This search fixes the pressure for which Cu2AgAuSn2 (I4mm) reaches a lattice parameter a of 4.0405 Å, give or take 0.0040 Å. Calculations: PBEsol, VASP. The setup allows runs at 0, 1.5, 3 and 4.5 GPa and at no other settings.

Starting point 0 GPa. Result: 4.1138 Å. The value so far is too high. Since pressure usually shortens the lattice parameters, the next run moves to 1.5 GPa, which gives 4.0866 Å. The linear estimate from the last two runs points to 4.0 GPa. We run at 4.5 GPa, the closest setting we have, and get 4.0381 Å. That is within the tolerance. The search takes three runs in total.